## Search across crystals of space group Imm2 for a given density of states near the Fermi level

Which of the 8 crystals of space group Imm2 has a density of states near the Fermi level of 0.041 states/eV per atom, to within 0.010 states/eV per atom? The density of states near the Fermi level is calculated for one candidate at a time with PBE+D3(BJ) in VASP. Each candidate's mean nearest-neighbour distance has already been calculated. The values are summarised in the table below.

| candidate | mean nearest-neighbour distance (Å) |
|---|---|
| VSBrCl | 2.351 |
| VBrClO | 2.133 |
| AlB3Sb4 | 2.226 |
| InAgBi | 3.112 |
| TiAlPd4I2 | 2.649 |
| VTeBrCl | 2.492 |
| AlB3As2N2 | 1.767 |
| VSeBrCl | 2.426 |

Earlier results for crystals of space group Imm2 show that those with a larger mean nearest-neighbour distance mostly have a higher density of states near the Fermi level, and this guides the choice of the next candidate.

We begin with VBrClO, which gives 0.348 states/eV per atom.

Since the value is too high, AlB3As2N2 is tried next because of its smaller mean nearest-neighbour distance of 1.767 Å. Its result is 0.042 states/eV per atom.

At 0.042 states/eV per atom, the value for AlB3As2N2 is within tolerance, completing the search after two runs.